Question: which of 8 crystals that contain aluminium has a formation energy of -0.48 eV/atom, within 0.02 eV/atom? We calculate the formation energy with PBE in ABINIT, one candidate at a time. Each candidate with its mean atomic mass, which we already have:

| candidate | structure | mean atomic mass (u) |
|---|---|---|
| Al2SbP | P3m1 | 52 |
| La3Al | P6_3/mmc | 111 |
| AlGaBP3 | Pm | 33 |
| AlN | wurtzite | 20 |
| Ce3Al | P6_3/mmc | 112 |
| AlGaIn2AsP3 | Pm | 62 |
| AlGaIn2Se6 | P-6m2 | 80 |
| Al3Ga2InN6 | P31m | 35 |

Earlier results for crystals that contain aluminium show that those with a higher mean atomic mass mostly have a higher formation energy. That guides the choice here.

1. The first crystal calculated is La3Al. Result: -0.20 eV/atom.
2. The result is above the target, so we move to a lower mean atomic mass. AlGaIn2Se6 has 80 u and gives -0.47 eV/atom.

That matches the target of -0.48 eV/atom, so this crystal is the one, found after two runs.